Among 8 crystals of space group R-3m that contain sulfur we look for a crystal whose formation energy is −0.445 eV/atom to within 0.030 eV/atom. Each candidate is calculated separately with PBE+D3(BJ), using GPAW 26.7.0. The table below gives the mean nearest-neighbour distance of every candidate, taken from earlier calculations.

```
candidate  mean nearest-neighbour distance (Å)
MgCdS2                                  2.6240
In2S3                                   2.5791
Bi3SbS6                                 2.7321
Sb2S3                                   2.7029
MoS2                                    2.4168
GaS                                     2.3577
Bi2S3                                   2.7772
TaS2                                    2.4673
```

For crystals of space group R-3m that contain sulfur, earlier results indicate that a larger mean nearest-neighbour distance mostly goes with a higher formation energy. The search uses this relation. For GaS, chosen first, the result is −0.729 eV/atom. The last value is too low. Choosing a larger mean nearest-neighbour distance leads to TaS2, with a mean nearest-neighbour distance of 2.4673 Å, which gives −1.161 eV/atom. The result for TaS2 does not follow the rule of thumb, since it is further from the target. The mean nearest-neighbour distance is only part of the picture, and the search goes on. Since the value falls short of the target, we turn to a crystal with a larger mean nearest-neighbour distance, Bi3SbS6 (2.7321 Å). Its result is −0.449 eV/atom. This crystal is the one sought, and the search ends.